For BaSrZr2O6 (Fm-3m), the aim is a minimum direct gap of 3.38 eV within 0.01 eV. The pressure is varied, and each setting is calculated with vdW-DF in SIESTA 5.4.2. The geometries were taken from an earlier relaxation with PBEsol. We were able to run the calculations at 0, 4, 8 and 16 GPa, and at no other settings.

At 0 GPa, the starting point, the result is 3.32 eV.

The starting setting was at one end of the range, and the value it produced is too low. This leaves only settings on one side to try. We therefore continue with 4 GPa, which yields 3.37 eV. This is within the tolerance of the target, so the search ends here.